**Finding a suitable shear modulus among crystals that contain nitrogen**

This page records a search among 9 crystals that contain nitrogen for a shear modulus of 116 GPa (tolerance 3 GPa). Each candidate was calculated individually with PET-MAD-S 1.6 as implemented in UPET. Values of the formation energy from earlier calculations are available for all candidates and are shown in the table.

```
candidate	formation energy (eV/atom)
Sc5GaN6 (P-6m2)	-1.7909
Ga2InN3 (P3m1)	-0.4149
Ga3P2N (P3m1)	-0.3382
YSc3InN5 (Cm)	-1.6983
Zr2As3S12N (Pm)	-0.4647
AlGa4InN6 (Cm)	-0.7081
ZrHf4N5 (I4/mmm)	-1.9241
Zr3InN4 (Pm-3m)	-1.3857
Ta2NbN3 (P-6m2)	-1.3584
```

Earlier results for crystals that contain nitrogen show that those with a higher formation energy mostly have a lower shear modulus. This tendency guides the choice of the next candidate.

Starting with Ga2InN3, the result is 82 GPa.

To raise the result, a candidate with a lower formation energy is needed. AlGa4InN6, at -0.7081 eV/atom, gives 99 GPa.

The value lies below the target. Zr3InN4, whose formation energy is lower at -1.3857 eV/atom, is therefore calculated next and gives 116 GPa.

The result falls within the tolerance, so this crystal is the one that was looked for, and the search ends after three runs.